We want to find the biaxial strain in the (001) plane that brings the mean nearest-neighbour distance of AuPdSn8 (C222) to 2.836 Å, give or take 0.001 Å, using PBEsol in CP2K. Runs can be done at -2.25, -1.5, -0.75 and 0 %, but not at any setting in between or beyond.

The search begins at 0 %, with a result of 2.846 Å. The value we have is too high, and we know that stretching a crystal usually moves its atoms apart. That points us to -1.5 %. This run gives 2.836 Å. That is close enough to the target of 2.836 Å, so the search ends after two runs.